## Finding the strain along [1-100] under uniaxial stress that gives Si4GeSn (P3m1) a desired volume per atom

The question addressed here is at which strain along [1-100] under uniaxial stress the volume per atom of Si4GeSn (P3m1) reaches 23.542 Å³, within 0.020 Å³, and it is answered by PBE calculations in the unnamed plane-wave code. Calculations are available only at -1.5, -0.75, 0, +0.75 and +1.5 %, so the answer can be given only in terms of these settings.

A first calculation at 0 % gives a value of 23.327 Å³. It is established that stretching a crystal usually gives it more volume. As the value found up to this point is too low, the search continued at +0.75 %, where the calculation gave 23.433 Å³. A straight line through the last two runs reaches the target at about +1.52 %. The nearest available setting is +1.5 %, which gives 23.541 Å³. This lies within the tolerance of the target, and the search therefore ends here.

The runs described above are collected in the table below, in the order in which they were carried out.

\begin{tabular}{lr}
\hline
strain (\%) & volume per atom (Å³) \\
\hline
0 & 23.327 \\
0.75 & 23.433 \\
1.5 & 23.541 \\
\hline
\end{tabular}